### Li2ZnAg4Pb (R-3m): the density as a function of the biaxial strain in the (0001) plane

The task is to determine the biaxial strain in the (0001) plane that brings the density of Li2ZnAg4Pb (R-3m) to 8.573 g/cm³ ± 0.020 g/cm³, by calculations with PET-OMat-S in UPET. Results can be obtained at -3.6, -2.4, -1.2 and 0 %, but not at intermediate settings.

At −1.2 %, the starting point, the result is 8.382 g/cm³. The current result is too low, and stretching a crystal usually lowers its density. This points to −2.4 % as the next setting. The run there gives 8.483 g/cm³.

A linear estimate from the last two results puts the target near −3.5 %. The closest setting available, −3.6 %, gives 8.571 g/cm³. The search ends here, after three runs. The result is within the tolerance.

The runs described above are listed below in the order in which they were made.

```
strain (%)	density (g/cm³)
-1.2	8.382
-2.4	8.483
-3.6	8.571
```